**Which strain along [010] under uniaxial stress gives Sc2In2P3F3 (C2) the uniaxial stress we want**

Here's the question. At what strain along [010] under uniaxial stress does the uniaxial stress of Sc2In2P3F3 (C2) reach -0.875 GPa, within 0.100 GPa? We answer it with PBEsol calculations in GPAW. Runs are possible at -3, -1.5, +1.5 and +3 %. That's the full list.

The first run is at +3 %, and it gives 1.157 GPa. Our value is too high. Because more stretching needs more tensile stress, the next step is -1.5 %. It gives -0.478 GPa. A linear estimate from the last two runs says about -2.6 %. Closest available is -3 %. It gives -0.891 GPa. This one is within the tolerance. So we are finished. It took three runs.